Calculations with PBEsol in VASP 6.6.1 are used to determine the biaxial strain in the (001) plane at which Sc2AlN3 (Immm) has a mean nearest-neighbour distance of 2.115 Å, to within 0.002 Å. Calculations are available only at the following settings: -3, -1.5, 0, +1.5 and +3 %.

The first run, at 0 %, gives 2.126 Å. The current value is too high, and the physics offers a clear guide here: stretching a crystal usually moves its atoms apart. Following this, the search turns to -3 %, where the value is 2.106 Å.

From a linear estimate based on the last two runs, the target should lie near -1.6 %. A run at the nearest available setting, -1.5 %, gives 2.115 Å. That result is close enough to the target, so no further runs are needed. In total the search took three runs.

All runs mentioned in this section appear in the table below, listed chronologically.

```
strain (%)  mean nearest-neighbour distance (Å)
0                                         2.126
-3                                        2.106
-1.5                                      2.115
```